The task is to find, among 12 crystals of space group Cm, one with a minimum direct gap of 1.44 eV (within 0.09 eV). Candidates are calculated one by one using GLLB-SC in GPAW. Relaxation of the structures was done separately, with PBE. Already known for all candidates is the mean atomic mass, listed below.

| candidate | mean atomic mass (u) |
|---|---|
| Si13Ge3 | 36.4 |
| Al2Ga3InN6 | 38.5 |
| Al5InAs6 | 58.3 |
| ScGa3O6 | 35.0 |
| Mg3Hg3Se5S | 91.8 |
| Zn3CdHg2Se6 | 98.6 |
| Cd3HgSe2S2 | 95.0 |
| ZnPb2Se2S | 111.6 |
| Al2GaP3 | 36.1 |
| Sb4Te5Se | 120.4 |
| Ga4B3P7 | 37.7 |
| Cd2SeS | 84.0 |

The choice is guided by earlier results for crystals of space group Cm. There, crystals with a higher mean atomic mass mostly had a smaller minimum direct gap.

1. First up is Zn3CdHg2Se6, with a minimum direct gap of 0.59 eV.
2. The result is too low. We move to Cd2SeS, whose mean atomic mass is lower at 84.0 u, and get 1.74 eV.
3. The linear estimate is a mean atomic mass of about 87.8 u. Mg3Hg3Se5S, whose mean atomic mass is 91.8 u, comes nearest and gives 1.06 eV.

After three runs, nothing fits. Judging from the results and the search rule, the mean atomic mass we need should lie between 84.0 u and 91.8 u, and no candidate left to try has a value there. Nearest was Cd2SeS, with 1.74 eV.